**Finding the biaxial strain in the (001) plane that gives ZrIr3 (Cu3Au type) the wanted density**

Here's a search for the biaxial strain in the (001) plane at which ZrIr3 (Cu3Au type) has a density of 16.9 g/cm³ (tolerance 0.1 g/cm³). All runs are revPBE, done in SIESTA. We can only run at -1.5, 0, +1.5 and +3 %, which means the closest match among those is the best we can report.

The first setting tried is 0 %, which gives 17.4 g/cm³.

As the value is too high and stretching a crystal usually lowers its density, the search shifts to +1.5 %. That run gave 17.2 g/cm³.

Drawing a straight line through the last two results puts the target at roughly +3.8 %. The closest available setting, +3 %, gives 16.9 g/cm³.

That sits within the tolerance of the target, so no further runs are needed. Total: three runs.